A search over single layers for a given electron affinity

We want to find, among 13 single layers, one with an electron affinity of 3.551 eV, give or take 0.100 eV. I calculate the electron affinity with rVV10 in Quantum ESPRESSO for one candidate after the other. Earlier calculations give the band gap for every candidate, as follows:

| candidate | band gap (eV) |
|---|---|
| Bi2S3 | 1.1 |
| MoSe2 | 1.4 |
| HfSe2 | 0.7 |
| GeSe | 1.2 |
| AlN | 2.7 |
| Ge3SnI8 | 1.8 |
| GeSnBi4Te8 | 0.7 |
| Sc2TeSe2 | 1.0 |
| WTe2 | 1.0 |
| PbBr2 | 2.7 |
| SnPbO2 | 2.3 |
| SnS | 1.5 |
| PbO | 2.5 |

The choice was guided by earlier results for single layers, where those with a larger band gap mostly had a smaller electron affinity. The first candidate was PbO, with an electron affinity of 2.307 eV. The result lies below the target. The next candidate was SnS, with a smaller band gap of 1.5 eV, and it gave 3.295 eV. The linear estimate from the last two results is a band gap of about 1.2 eV. The remaining candidate nearest to that is GeSe, at 1.2 eV, and it gave 3.556 eV. That matches the target of 3.551 eV within the tolerance, so this is the crystal I was looking for. It took three runs to find it.